This run series determines the pressure at which the volume per atom of La2ScFeO6 (R-3) reaches 11.316 Å³, within 0.070 Å³. Each run is a PET-OMat-S calculation in UPET. The available settings are limited to 0, 5, 10 and 20 GPa.

The starting setting is 0 GPa. The calculated value there is 12.758 Å³. The current value is too high. It is known that pressure lowers the volume per atom. The search therefore moves to 10 GPa, which gives 11.816 Å³. A linear estimate from the last two runs puts the target near 15.3 GPa. The closest setting that can be used is 20 GPa. It gives 11.343 Å³. The result is close enough to the target. The search finishes after three runs.